This search determines the biaxial strain in the (001) plane that brings the volume per atom of YScV2O8 (I-4) to 10.982 Å³, within 0.020 Å³. Calculations use PET-MAD-S 1.6 and are performed in UPET. Runs are available only at the following settings: -1.5, -0.75, 0, +0.75 and +1.5 %.

The first run is made at 0 % and gives 11.146 Å³.

The current result is too high. It is known that stretching a crystal usually gives it more volume. Accordingly, -1.5 % is chosen next. Result: 10.977 Å³. The result agrees with the target of 10.982 Å³ within the tolerance. The search is complete after two runs.